The question here is which of 10 crystals of space group R-3m has an elastic constant C33 of 97.99 GPa, within 10.00 GPa. The elastic constant C33 is calculated with PBE in VASP 6.6.1, for one candidate at a time.

The volume per atom of each candidate is already known from earlier calculations and is listed in the following table.

```
candidate,volume per atom (Å³)
Cd2SeS,22.2
Cs2IF,41.9
NaLi6BiO6,10.8
Li7Cu2N3,10.9
Li7Ag2N3,11.8
CdSnF4,15.3
KBiS2,27.9
RbLaCl4,32.6
MgPb3Se4,27.7
ZrSi5N8,9.4
```

Earlier results for crystals of space group R-3m show that those with a larger volume per atom mostly have a lower elastic constant C33. This guides the choice among the candidates.

The first candidate is MgPb3Se4, whose elastic constant C33 comes out as 78.66 GPa. To raise the result, a crystal with a smaller volume per atom is chosen, namely Cd2SeS at 22.2 Å³, and it yields 104.74 GPa. With this value inside the tolerance, the crystal in question has been found.